### Finding the share of Bi replaced by As that gives Bi4Te3 (C2/m) a set lattice parameter c

The lattice parameter c of Bi4Te3 (C2/m) depends on the share of Bi replaced by As. We look for the setting that gives 13.592 Å, within 0.010 Å. Each run uses PET-OMat-S+D3(BJ) in UPET. The runs exist for 0, 37.5, 62.5, 75 and 100 %, and for no other settings.

The search starts at 0 %, with a result of 14.056 Å. The first run used a setting at one end of the range and gave a value that is too high. Only settings on one side remain. The next run therefore uses 37.5 %, which gives 13.620 Å.

We are closer but not there. So we continue to 62.5 % and get 13.593 Å. We are within the tolerance now, and the search stops after three runs.